This section determines the biaxial strain in the (001) plane for which WAs2 (C2/m) attains a density of 10.94 g/cm³, to within 0.02 g/cm³, using PBEsol calculations in the unnamed code. Only the settings -1, -0.5, 0, +0.5 and +1 % are available for the runs.

Starting at 0 %, the calculation returns 11.07 g/cm³.

So far the value is too high. Since stretching a crystal usually lowers its density, the next setting should lie on the side that corrects this, and +0.5 % was chosen. It gave 11.00 g/cm³.

By a linear estimate from the two most recent runs, the target lies at about +0.93 %. The calculation at the nearest available setting, +1 %, gives 10.93 g/cm³.

With this result the target of 10.94 g/cm³ is met within the tolerance, and the search ends.

All runs described in this section appear in the following table, listed in the sequence in which they were made.

| strain (%) | density (g/cm³) |
|---|---|
| 0 | 11.07 |
| 0.5 | 11.00 |
| 1 | 10.93 |